Goal: find, among 9 films with (100) faces, a crystal whose net spin moment per atom is within 0.020 μB of 0.355 μB. The net spin moment per atom of each candidate is calculated separately with PBE in SIESTA. Earlier calculations give the mean nearest-neighbour distance of each candidate, listed below.

```
candidate,crystal structure,film,mean nearest-neighbour distance (Å)
AlCo2Ni(100),I4/mmm,5.3 Å,2.472
V2SeO3(100),–,"9 Å, Se at the surface",1.951
AlCoNi3Pt(100),–,"13 Å, Al at the surface",2.502
VO2(100),P4_2/mnm,9.1 Å,1.848
CoCu2(100),I4/mmm,4.9 Å,2.368
CoNi3Pt2(100),–,"13 Å, Pt at the surface",2.530
CoNi3PtRu(100),–,"13 Å, Ru at the surface",2.512
VNi4Si2Ge(100),–,"9 Å, V at the surface",2.344
VPt3(100),I4/mmm,5.8 Å,2.702
```

Earlier results for films with (100) faces show that those with a larger mean nearest-neighbour distance mostly have a larger net spin moment per atom. This guides the choice of candidates.

First, CoCu2(100) is calculated. Its net spin moment per atom is 0.575 μB. Since the value is above the target, the next candidate has a smaller mean nearest-neighbour distance: V2SeO3(100) at 1.951 Å, giving 0.364 μB. This is the crystal the search was looking for.